I am looking for a crystal among 13 crystals that contain antimony whose volume per atom is 21.90 Å³, within 0.90 Å³. Each candidate is calculated in turn with r2SCAN in the unnamed plane-wave code. The mean atomic mass of each candidate is already known and is listed below.

```
candidate              mean atomic mass (u)
Ga3In3Sb2As2P2 (Pmm2)                  84.1
GaIn5SbAs5 (P3m1)                      95.0
Ga4SbAs4N (R3m)                        71.4
Sr2NiCuSb2 (P-6m2)                     90.2
LiSbSeS (Pm)                           59.9
Fe3Cu3Sb2 (P-4m2)                      75.2
Ga6Sb3As2P (P3m1)                      80.4
Ga3In5Sb8 (I-4m2)                     109.8
GaInSbAs (P222_1)                      95.3
La2BiSb (P4/mmm)                      152.1
In2B2SbAsN2 (R3m)                      59.5
MgSb2O6 (P4_2/mnm)                     40.4
Cs3Sb (Fm-3m)                         130.1
```

Among crystals that contain antimony, the mean atomic mass and the volume per atom have mostly risen together in earlier results: where the mean atomic mass is higher, the volume per atom is usually larger. The search uses this as a guide. The first candidate is Ga6Sb3As2P, and its volume per atom comes out as 25.34 Å³. Too high, so I pick Ga4SbAs4N, whose mean atomic mass is lower at 71.4 u. Its result is 21.55 Å³. That matches the target of 21.90 Å³, and the search stops after two runs.